# Finding the strain along [100] under uniaxial stress that gives Ga4Sb2AsP (Pm) a chosen mean nearest-neighbour distance

The goal here is to find the strain along [100] under uniaxial stress at which Ga4Sb2AsP (Pm) has a mean nearest-neighbour distance of 2.4865 Å, within 0.0008 Å. We answer this with PBE+D3, using SIESTA. Calculations are available at -2.4, -1.2, 0, +1.2 and +2.4 % and at no other settings.

The search begins with a run at 0 %, which gives 2.4902 Å. To correct a value that is too high, we use the fact that stretching a crystal usually moves its atoms apart. This leads to −2.4 %, and the run gives 2.4822 Å.

From the last two runs, a linear estimate gives about −1.1 %. The run at −1.2 %, the nearest setting available, yields 2.4863 Å. This is within the tolerance, so the search ends after three runs.

For reference, the following table collects every run from this section in the order they were made.

| strain (%) | mean nearest-neighbour distance (Å) |
|---|---|
| 0 | 2.4902 |
| −2.4 | 2.4822 |
| −1.2 | 2.4863 |